We determine the biaxial strain in the (10-10) plane at which LaSb2As3 (P-6m2) attains a mean nearest-neighbour distance of 2.9674 Å to within 0.0008 Å, using PBE in VASP. No setting other than -0.75, 0, +0.75 and +1.5 % can be sampled.

Starting from 0 %, the calculation gives 2.9620 Å.

+0.75 % is chosen next because the value is too low and stretching a crystal usually moves its atoms apart. This run gives 2.9641 Å.

The last two results, joined by a straight line, meet the target at roughly +1.93 %. At +1.5 %, the nearest setting, the calculation yields 2.9669 Å.

This value falls inside the tolerance, which concludes the search.